One of 10 sheets that contain selenium with a minimum direct gap of 0.78 eV, within a tolerance of 0.03 eV, is sought. The candidates are calculated in turn with PW91, using SIESTA 5.4.2. Values of the mean nearest-neighbour distance are available from earlier calculations for all candidates and are summarised in the following table.

```
candidate   mean nearest-neighbour distance (Å)
Mg2SnTeSe6                               2.6607
HfSeS                                    2.6035
SbAsTe2Se                                2.9123
ZrSeS                                    2.6230
GeSn3Se7S                                2.6747
GeSe                                     2.5846
Mg2SnSe6S                                2.5654
SnSe2                                    2.7708
GaSbTeSe2                                2.7820
ZrPtSe4                                  2.5999
```

For sheets that contain selenium, a larger mean nearest-neighbour distance has mostly been found to go with a smaller minimum direct gap in earlier results, and the choice of the next candidate is guided accordingly.

The first candidate is GeSe, for which a minimum direct gap of 1.29 eV is obtained. To lower the result, a crystal with a larger mean nearest-neighbour distance is required, and SnSe2, with 2.7708 Å, is selected. It gives 1.12 eV. The value is too high. The next candidate is therefore SbAsTe2Se, whose mean nearest-neighbour distance is larger, at 2.9123 Å, and for which 0.70 eV is obtained. Since the value falls short of the target, a candidate with a smaller mean nearest-neighbour distance is chosen, namely GaSbTeSe2 (2.7820 Å). The calculation yields 0.76 eV. This crystal is therefore the one that was sought, and the search ends.